So we have 16 films with (110) faces to pick from. Target ionisation energy: 9.362 eV, tolerance 0.200 eV. Calculations are PBE0@PBE in GPAW 26.7.0, one crystal at a time. The structures weren't relaxed with the same method. That was done beforehand with r2SCAN.

Here is what earlier calculations give for the band gap of each candidate.

```
candidate,crystal structure,film,band gap (eV)
AgGaS2(110),I-42d,12.0 Å,3.5
SiC(110),zinc blende,"4.6 Å, H-capped",4.4
AlAs(110),zinc blende,10.0 Å,2.1
Al3As2P(110),–,"12 Å, P at the surface",2.3
HfSnS4(110),Imma,10.4 Å,2.7
CdSe(110),zinc blende,8.6 Å,2.8
RbBr(110),rock salt,12.4 Å,5.6
Cd2Sn3O8(110),C2/m,10.9 Å,3.3
ZrSiO4(110),I4_1/amd,9.4 Å,7.1
Al3SbAs2(110),–,"12 Å, Sb at the surface",1.7
AlN(110),zinc blende,9.3 Å,4.6
HfSnO4(110),I4_1md,4.8 Å,4.8
SiO2(110),I-42d,8.8 Å,6.4
Li2SiO3(110),Cmc2_1,14.0 Å,6.6
SnC(110),zinc blende,"5.3 Å, H-capped",3.8
ZrGeTe4(110),Cmc2_1,11.6 Å,1.6
```

Here is a useful trend. Among films with (110) faces, when the band gap is larger, the ionisation energy is mostly higher too. Earlier results show this. We follow it.

First candidate: RbBr(110). Result: 6.708 eV.

Below target. Next is ZrSiO4(110), whose band gap is larger, at 7.1 eV. We get 9.450 eV.

So this is the crystal we were looking for.